At what pressure does TiNb4N5 (C2/m) have a lattice parameter b of 3.053 Å, within 0.002 Å? PBEsol runs in SIESTA are used to find out. The available settings are 0, 3, 6 and 12 GPa, and nothing in between can be run.

Starting at 12 GPa yields 3.030 Å.

So far the result is too low, and pressure usually shortens the lattice parameters. That points to 3 GPa, which gives 3.054 Å. Here the search ends, since the result is within the tolerance.